The aim is to find the biaxial strain in the (0001) plane at which the volume per atom of NbTe2 (CdI2 type) reaches 26.59 Å³, within 0.09 Å³. Calculations with vdW-DF-C09 in SIESTA are used to answer this. Only the settings -3, -1.5, 0, +1.5 and +3 % were available for the runs.

A first calculation at +1.5 % returns 26.80 Å³. At this point the result is too high. It is known that stretching a crystal usually gives it more volume. This points the search toward -1.5 %, where the value is 25.87 Å³. With the target enclosed by the runs at -1.5 % and +1.5 %, the next calculation is placed at 0 %, where the result is 26.33 Å³. Both neighbouring settings, 0 % and +1.5 %, miss the tolerance, although the target of 26.59 Å³ lies between their results. The search therefore reports +1.5 % as the closest, with 26.80 Å³. Interpolating linearly between the two results gives an estimate of about +0.8 %.